### Isotropic strain and the band gap of BeSe (zinc blende): locating a target value

Exercise: at which isotropic strain does the band gap of BeSe (zinc blende) reach 2.39 eV, within 0.02 eV? We answer this with calculations using PBEsol in the unnamed plane-wave code. A calculation is possible at -1.99, -0.91, 0, +0.61 and +5.35 %, but at no other setting.

Start with +5.35 %. The calculation returns 2.76 eV. Step 2. The value from the first run is too high. That run used an end setting, so all remaining settings lie on one side of it. We take 0 % next. The result is 2.47 eV.

Fit a straight line to the last two points. The target falls at about -1.48 %. So the next run is at -1.99 %. It gives 2.33 eV. Draw a straight line through the last two results. It meets the target near -1.14 %. We run at -0.91 %, the closest setting. The result is 2.40 eV. That is within the tolerance, and no further run is needed.

Here are the runs from this exercise, listed in the order they were made.

| strain (%) | band gap (eV) |
|---|---|
| 5.35 | 2.76 |
| 0 | 2.47 |
| -1.99 | 2.33 |
| -0.91 | 2.40 |